One at a time, candidates from 10 crystals of four elements are calculated with HSE06 in VASP 6.6.1 until one shows a band gap of 2.332 eV, within 0.070 eV. The structures entering these calculations are those obtained earlier by relaxation with rVV10.

The search can draw on the mean atomic mass of each candidate, already known and given in the table below.

```json
[
  {"candidate": "Si3GeSn2C6 (P-62m)", "mean atomic mass (u)": 38.9},
  {"candidate": "Ge4TeSeS2 (Pm)", "mean atomic mass (u)": 70.2},
  {"candidate": "Bi5SbTe3Se3 (P3m1)", "mean atomic mass (u)": 148.9},
  {"candidate": "YGaGe2Se5 (P3m1)", "mean atomic mass (u)": 77.6},
  {"candidate": "Sc2Ge2Se2S3 (P3m1)", "mean atomic mass (u)": 54.4},
  {"candidate": "CoCuH4O4 (P-1)", "mean atomic mass (u)": 19.1},
  {"candidate": "AlB2AsN2 (Cm)", "mean atomic mass (u)": 25.3},
  {"candidate": "GaGe2BiSe5 (P3m1)", "mean atomic mass (u)": 91.0},
  {"candidate": "Si3Ge2SnC6 (P-62m)", "mean atomic mass (u)": 35.0},
  {"candidate": "HfPtPbO4 (I4mm)", "mean atomic mass (u)": 92.1}
]
```

Since earlier results for crystals of four elements mostly pair a higher mean atomic mass with a smaller band gap, the candidates are chosen accordingly.

GaGe2BiSe5 is taken first, with a result of 0.592 eV. The value falls short of the target, so the search moves to a lower mean atomic mass, taking AlB2AsN2 (25.3 u). Its result is 2.025 eV. This is too low, so a crystal with a lower mean atomic mass comes next: CoCuH4O4, with a mean atomic mass of 19.1 u. It gives 3.521 eV. After three runs, the search closes without a crystal of the required kind. The rule applied throughout, together with the values obtained, points to a mean atomic mass between 19.1 u and 25.3 u, yet no remaining candidate lies in that range. Of the computed crystals, AlB2AsN2 comes nearest, with 2.025 eV.